**Screening crystals that contain lanthanum for a target minimum direct gap**

Aim: find which of 10 crystals that contain lanthanum has a minimum direct gap of 2.35 eV, within 0.10 eV. The minimum direct gap is calculated with optB88-vdW in SIESTA, one candidate at a time.

Table: volume per atom for each candidate, from earlier calculations.

```
candidate	structure	volume per atom (Å³)
LaAlO3	I4/mcm	11.2
La2CdP2Te	P-6m2	34.8
K2Sr3La2O7	Immm	18.6
KLaZr2O6	P4/mmm	14.3
LaAlO3	Imma	11.2
LaNbO4	C2/c	14.1
La2ZnP2Te	P-6m2	33.7
LaSBr	P4/nmm	26.5
RbLaO2	R-3m	19.8
LaYO3	P3m1	15.2
```

The choice uses a trend seen before in crystals that contain lanthanum. Crystals of this kind with a larger volume per atom mostly have a smaller minimum direct gap.

Run 1 is for LaAlO3 (Imma). It gives 3.85 eV. Too high. So the next candidate has a larger volume per atom. This is RbLaO2, at 19.8 Å³. Result: 3.47 eV. The result is too high. Next is a crystal with a larger volume per atom: LaSBr, with 26.5 Å³. It gives 1.09 eV. Status after three runs: no crystal found. The wanted volume per atom lies between 19.8 Å³ and 26.5 Å³, according to the data and the search rule. No candidate left to try has a volume per atom in this window. The closest result came from RbLaO2 (3.47 eV).